The aim is to find the biaxial strain in the (001) plane at which ZrHfO4 (P-4m2) has a volume per atom of 10.88 Å³ (tolerance 0.03 Å³). Calculations were run with r2SCAN in VASP. The available settings are limited to -1.2, 0, +1.2 and +2.4 %.

The first run, at 0 %, gives 11.10 Å³.

The value so far is too high. Since stretching a crystal usually gives it more volume, the next run used −1.2 %, which gave 10.90 Å³. As this is close enough to the target of 10.88 Å³, no further runs were needed.